Searching crystals of space group P6/mmm that contain copper for a target c-axis product of resistivity and mean free path

Search among 8 crystals of space group P6/mmm that contain copper for a c-axis product of resistivity and mean free path of 15.74 ×10⁻¹⁶ Ω m² within 0.09 ×10⁻¹⁶ Ω m², calculating one candidate at a time with r2SCAN in the unnamed plane-wave code.

Earlier calculations give the volume per atom of each candidate:

| candidate | volume per atom (Å³) |
|---|---|
| Cu2W | 12.854 |
| Ni3CuSn2 | 15.871 |
| LiCu2 | 12.327 |
| MgCu2 | 14.036 |
| LaCu2 | 20.619 |
| TaCu2 | 13.508 |
| Cu2Mo | 12.767 |
| TiCu2 | 12.985 |

Among crystals of space group P6/mmm that contain copper, a larger volume per atom has mostly gone with a larger c-axis product of resistivity and mean free path in earlier results. The choice follows this. The first candidate, Cu2Mo, gives 5.73 ×10⁻¹⁶ Ω m². That is too low, so the next candidate has a larger volume per atom: LaCu2, with 20.619 Å³. It gives 15.71 ×10⁻¹⁶ Ω m². That meets the target. The search ends with this crystal after two runs.